The question here is which strain along [110] under uniaxial stress gives ScGaB2N4 (P-42m) an effective electron mass of 1.134 mₑ, within 0.006 mₑ. We calculate the effective electron mass with PBE, using CP2K 2026.2. Before these calculations, we relax the crystal structures with PBEsol. The calculations are possible at -0.8, 0, +0.8 and +1.6 % and at no other setting.

The first run, at 0 %, gives 1.106 mₑ.

The value lies below the target. Since a single run does not tell us the direction, we try +1.6 % next and obtain 1.021 mₑ.

Drawing a straight line through the last two results, we place the target at about -0.53 %. At -0.8 %, the nearest setting we can use, the result is 1.134 mₑ.

The result falls within the tolerance, so no further run is needed.